**Finding the share of Ti replaced by Sr that gives Ti (hcp) a target lattice parameter a**

At which share of Ti replaced by Sr does the lattice parameter a of Ti (hcp) reach 2.947 Å, within 0.002 Å? Calculations with PBEsol in the unnamed plane-wave code answer this. Only the settings 0, 2.08, 3.12 and 5.56 % are available for runs.

A first run at 0 % yields 2.902 Å.

The value from the first run, made at an end of the range, is too low. The settings left all lie on one side. The next run uses 2.08 % and yields 2.919 Å.

A straight line through the last two runs reaches the target at about 5.5 %. The nearest available setting, 5.56 %, gives 2.947 Å.

This is within the tolerance, so the search ends.